**Cu (fcc): biaxial strain in the (001) plane required for a given mean nearest-neighbour distance**

The biaxial strain in the (001) plane is sought at which Cu (fcc) has a mean nearest-neighbour distance of 2.560 Å (tolerance 0.001 Å). Runs are done with PBE in VASP 6.6.1. Only 0, +0.75, +1.5 and +2.25 % are available as settings for the runs.

At +2.25 %, the first calculation yields 2.555 Å. With +0.75 %, the next run gives 2.564 Å. This follows from the first run, which used the outermost setting and returned a value that was too low, so only one side of the range was left to search. Fitting a straight line to the last two results puts the target near +1.42 %. A run at +1.5 %, the nearest available setting, yields 2.560 Å. This agrees with the target within tolerance, which ends the search.